# Crystals that contain lithium: identification of a crystal with a specified effective electron mass

Target: an effective electron mass of 0.804 mₑ within 0.030 mₑ, among 12 crystals that contain lithium. Each candidate was calculated individually with WC using SIESTA. The table below lists the band gap of each candidate as known from earlier calculations.

```json
[
  {"candidate": "Li4AsH", "structure": "I4_1/a", "band gap (eV)": 0.9},
  {"candidate": "LiSbSe2", "structure": "R-3m", "band gap (eV)": 0.5},
  {"candidate": "Li8SeS3", "structure": "Pm-3m", "band gap (eV)": 3.0},
  {"candidate": "LiInSe2", "structure": "Pna2_1", "band gap (eV)": 1.7},
  {"candidate": "Cs2LiLuCl6", "structure": "R-3m", "band gap (eV)": 5.1},
  {"candidate": "NaLiS2", "structure": "P3m1", "band gap (eV)": 1.0},
  {"candidate": "CsLi3S2", "structure": "P-3m1", "band gap (eV)": 2.6},
  {"candidate": "Li3AlGa2S3O3", "structure": "P1", "band gap (eV)": 2.3},
  {"candidate": "Li7AgO4", "structure": "P2/m", "band gap (eV)": 2.0},
  {"candidate": "Li2Mg2CS", "structure": "P4mm", "band gap (eV)": 1.0},
  {"candidate": "K2LiLuCl6", "structure": "R-3m", "band gap (eV)": 5.0},
  {"candidate": "Li2PtCl6", "structure": "Fm-3m", "band gap (eV)": 1.3}
]
```

Within crystals that contain lithium, earlier results link a larger band gap to a larger effective electron mass in most cases. The candidates were chosen on this basis.

The calculation for Li7AgO4, taken first, yields 0.675 mₑ.

Since the value falls short of the target, CsLi3S2 was taken next because of its larger band gap of 2.6 eV. The result is 0.389 mₑ.

CsLi3S2 moved the result away from the target. The band gap thus does not fully govern the outcome, and the search was continued. To raise the result, a candidate with a larger band gap was selected: K2LiLuCl6, with 5.0 eV. It gives 0.816 mₑ.

This crystal meets the criterion, and the search stops here.